We search 12 point defects in crystals that contain silicon for a maximum gap near the Fermi level of 1.73 eV, with a tolerance of 0.10 eV, calculating one candidate at a time with r2SCAN in the unnamed code.

Earlier calculations have already provided the change in volume per atom for all the candidates, which are listed here.

```
candidate   crystal structure                      defect  change in volume (%)
Si3Ge3N8                 Imm2  Ga-doped, cell of 28 atoms                 0.465
CdSiP2                  I-42d                       25% B                -5.149
SiSn6O8                 F-43m                    16.7% Bi                -1.967
SiO2                   rutile  Au-doped, cell of 48 atoms                 3.639
Hf2SiSnO8               I-4m2  Ge-doped, cell of 48 atoms                 0.773
Si                       Cmcm  Fe-doped, cell of 36 atoms                -0.657
SiC               zinc blende  Nb-doped, cell of 54 atoms                 1.353
SiGe5N8                    Cc   O-doped, cell of 28 atoms                 1.930
RuSi                    P2_13  Tc-doped, cell of 32 atoms                 0.175
Si3SnC4                 P-43m  Bi-doped, cell of 64 atoms                 0.488
CdCuAgSiS4                I-4  Au-doped, cell of 32 atoms                -0.705
Si5SnC6                  P3m1   B-doped, cell of 48 atoms                 0.889
```

Among point defects in crystals that contain silicon, a larger change in volume per atom has mostly gone with a larger maximum gap near the Fermi level in earlier results. This helps us decide which candidate to try. The first candidate is B-doped Si5SnC6, whose maximum gap near the Fermi level comes out at 1.26 eV. Since the value is too low, we try O-doped SiGe5N8, whose change in volume per atom is larger at 1.930 %. The result is 2.76 eV. From a straight line through the two most recent results, we need a change in volume per atom of about 1.215 %. Nb-doped SiC, with 1.353 %, is the closest of the remaining candidates and gives 1.70 eV. That is within the tolerance, so the search ends here after three runs.